At which biaxial strain in the (0001) plane does the density of Co3Ir (P-6m2) come to 12.846 g/cm³, within 0.040 g/cm³? Calculations with PET-OMat-S in UPET answer this. Runs are available only at the following settings: -2, -1, 0, +1 and +2 %.

A first calculation at 0 % returns 12.684 g/cm³.

Stretching a crystal usually lowers its density. With the value too low, this points to -2 % as the next setting. Result: 13.061 g/cm³.

The last two runs, joined by a straight line, give an estimate of about -0.9 %. The next run is at -1 %, the nearest setting available, and gives 12.863 g/cm³.

This satisfies the tolerance, so no further runs are needed. Total: three runs.